Searching among gold-doped crystals for a given substitution energy

Which of 8 gold-doped crystals has a substitution energy of 1.1 eV, within 0.1 eV? The substitution energy is calculated with r2SCAN in VASP 6.6.1, one candidate at a time. Earlier calculations give the distance to the site's neighbours for every candidate. The values are as follows.

```
candidate  crystal structure                      defect  mean distance to neighbours (Å)
Ta2Si                 I4/mcm  Au-doped, cell of 24 atoms                           2.6799
HfPd2                 I4/mmm  Au-doped, cell of 27 atoms                           2.8523
In2Pt           antifluorite  Au-doped, cell of 24 atoms                           2.8384
CaMg3                  Fm-3m  Au-doped, cell of 32 atoms                           3.0156
Al5Cu                  P-3m1  Au-doped, cell of 24 atoms                           2.7413
Li2AgSn                F-43m  Au-doped, cell of 32 atoms                           2.8124
In2Ag                 I4/mcm  Au-doped, cell of 24 atoms                           2.9326
Mg                       fcc  Au-doped, cell of 27 atoms                           3.0653
```

For gold-doped crystals, earlier results indicate that the substitution energy is mostly lower where the distance to the site's neighbours is larger. This serves as a guide. The calculation for Au-doped CaMg3, the first candidate, yields −0.8 eV. The result falls short of the target. The next candidate should have a smaller distance to the site's neighbours, and Au-doped Li2AgSn, at 2.8124 Å, is chosen. It yields −0.7 eV. Since the value is too low, the search moves to a smaller distance to the site's neighbours. Au-doped Ta2Si, with 2.6799 Å, gives 2.1 eV. By a linear estimate from the last two results, the target corresponds to a distance to the site's neighbours near 2.7272 Å. Au-doped Al5Cu, with 2.7413 Å, is the closest remaining candidate and gives −0.4 eV. The search yields no result. By the rule of the search and the values obtained so far, the required distance to the site's neighbours is between 2.6799 Å and 2.7413 Å. The candidates not yet tried all fall outside this range. The closest value, 2.1 eV, belongs to Au-doped Ta2Si.